**Looking through crystals that contain strontium for a given mean nearest-neighbour distance**

Which of 13 crystals that contain strontium has a mean nearest-neighbour distance of 2.92 Å, within 0.04 Å? We calculate the mean nearest-neighbour distance for one candidate at a time with PET-MAD-S 1.6 in UPET 0.3.1. The mean atomic mass needs no new calculation. The values for all candidates are these:

| candidate | mean atomic mass (u) |
|---|---|
| SrZn2 (cubic Laves) | 72.79 |
| Sr2SO (R-3m) | 55.82 |
| SrZnF4 (P4/mmm) | 38.17 |
| SrCaF4 (Fd-3m) | 33.95 |
| SrTiO3 (P4mm) | 36.70 |
| SrHfBi2Sb4 (P4/mmm) | 146.39 |
| SrZnAu5 (I-4m2) | 162.55 |
| SrMoGeO6 (P312) | 39.13 |
| Sr2ZnN2 (I4/mmm) | 53.73 |
| SrSn2PbSe6 (Imm2) | 100.61 |
| BaSrHf2O6 (Fm-3m) | 67.79 |
| Ba2SrPbO (P4/mmm) | 117.10 |
| BaSrZrSnO6 (F-43m) | 53.09 |

Within crystals that contain strontium, earlier results show the mean atomic masses and mean nearest-neighbour distances mostly rising together, with a higher mean atomic mass usually meaning a larger mean nearest-neighbour distance. This is what guides our choice.

Starting with SrHfBi2Sb4, we get 3.25 Å. The value is too high. Ba2SrPbO has a lower mean atomic mass, namely 117.10 u, so it comes next, giving 2.90 Å. So this is the crystal in question, and no further candidates need to be checked.